### A search through crystals of space group P4/mmm for a specific net spin moment per atom

To find which of 10 crystals of space group P4/mmm has a net spin moment per atom of 1.020 μB within 0.060 μB, I calculated the net spin moment per atom for one candidate at a time with WC in FLEUR MaX-R8.1. The crystal structures were relaxed beforehand with PBEsol, not with the method used for these values.

The density of states near the Fermi level of every candidate is available from previous calculations, listed below.

```
candidate   DOS within 0.2 eV of the Fermi level (states/eV per atom)
Mn2Fe3Ni                                                          1.5
CuAg2Rh                                                           0.8
FeCo2Pd                                                           0.9
Mn6ZnSnC2                                                         0.8
NiCu                                                              0.9
TiTaCu2                                                           1.0
CoNi2Cu4Pt                                                        1.2
Fe6PdPt                                                           1.1
Ga2FeCo                                                           0.7
CrFe3                                                             1.0
```

What helps in picking candidates is that, for crystals of space group P4/mmm, earlier results mostly pair a higher density of states near the Fermi level with a larger net spin moment per atom. The calculation for TiTaCu2, the first candidate, gives 0.097 μB. To bring the value up, the next candidate needs a higher density of states near the Fermi level. That is Mn2Fe3Ni, with 1.5 states/eV per atom, which gives 1.469 μB. Too high. A lower density of states near the Fermi level should help, so CoNi2Cu4Pt is next, with a density of states near the Fermi level of 1.2 states/eV per atom, and it gives 0.320 μB. Result after three runs: no crystal found. What we computed and the rule behind the search both point to a density of states near the Fermi level between 1.2 states/eV per atom and 1.5 states/eV per atom for the crystal we are after. Every untried candidate falls outside that range. The closest was Mn2Fe3Ni, at 1.469 μB.